# Screening sheets that contain indium for a target in-plane Young's modulus

We look for a crystal among 11 sheets that contain indium whose in-plane Young's modulus is 55.44 N/m, to within 0.80 N/m. Each candidate is calculated in turn with PET-MAD-S 1.6, using UPET.

The following table lists the mean nearest-neighbour distance of each candidate, taken from earlier calculations.

| candidate | mean nearest-neighbour distance (Å) |
|---|---|
| InSe | 2.652 |
| GaInTe2 | 2.646 |
| Ga2In2Te3Se | 2.665 |
| GaInTeSe | 2.641 |
| AlInSeS | 2.489 |
| In2TeSe | 2.718 |
| AlGa2In3Se3S3 | 2.487 |
| InS | 2.529 |
| InTe | 2.823 |
| Al2GaIn3Se3S3 | 2.485 |
| In2Te3 | 2.931 |

For sheets that contain indium, previous results indicate that the in-plane Young's modulus is mostly lower where the mean nearest-neighbour distance is larger. This trend is used to choose candidates.

The first candidate is GaInTe2, and its in-plane Young's modulus comes out as 48.88 N/m. That is below the target, so we choose InS, whose mean nearest-neighbour distance of 2.529 Å is smaller. It gives 56.65 N/m. That is above the target, so we choose GaInTeSe, whose mean nearest-neighbour distance of 2.641 Å is larger. It gives 52.27 N/m. Taken together, the results and the search rule indicate that the wanted crystal should have a mean nearest-neighbour distance in the range from 2.529 Å to 2.641 Å. None of the untried candidates has a mean nearest-neighbour distance in this range, so the search stops here. Of all crystals computed, InS came closest, with 56.65 N/m.